We look for the biaxial strain in the (0001) plane at which Zn2GeSnO6 (R3) has a mean nearest-neighbour distance of 1.9655 Å (to within 0.0020 Å), using PET-OMAD-S in UPET. Runs can be performed at -2, -1, 0, +1 and +2 %, but not at any intermediate setting.

Our first run is at 0 % and gives 1.9495 Å. The result so far is too low. Since stretching a crystal usually moves its atoms apart, we move to +1 %, which gives 1.9576 Å. By a linear estimate the target lies near +2.0 %. The nearest setting we can use is +2 %, which gives 1.9662 Å. The result falls within the tolerance, and no further runs are needed.